**Finding the biaxial strain in the (010) plane that gives Ba3SrCu4O8 (Cm) a chosen density**

At which biaxial strain in the (010) plane does the density of Ba3SrCu4O8 (Cm) reach 5.65 g/cm³, within 0.01 g/cm³? We answer this with r2SCAN calculations in VASP. We can run the calculation only at 0, +1, +2 and +3 %.

A first calculation at 0 % returns 5.73 g/cm³.

The value so far is too high. Since stretching a crystal usually lowers its density, the next run moves to +1 %, which gives 5.65 g/cm³.

With this value inside the tolerance, the search stops. It takes two runs in all.